The question was at which strain along [0001] under uniaxial stress the transverse strain of GeSn2Pb5 (P3m1) comes to −0.56 %, within 0.05 %. We answered it with PBEsol calculations in the unnamed code. Calculations are available only at -1.5, -0.75, +0.75 and +1.5 %.

A first calculation at +0.75 % yielded −0.27 %. So far the result is too high. It is known that a crystal that is stretched in one direction usually shrinks across it. The search therefore moves to +1.5 %. There the value is −0.57 %. This lies within the tolerance of the target value. No further runs are needed.